Exercise: at which pressure does the density of Lu2Ge2O5 (P-3m1) reach 8.1 g/cm³, within 0.1 g/cm³? We answer this with calculations using PBE in VASP. Only the following settings can be computed: 0, 2, 4 and 8 GPa.

At 4 GPa, the first calculation gives 7.7 g/cm³. We have a value that is too low. It is known that pressure raises the density. This points to 8 GPa as the next setting. That run gives 8.1 g/cm³. This value is close enough to the target of 8.1 g/cm³. The search stops here.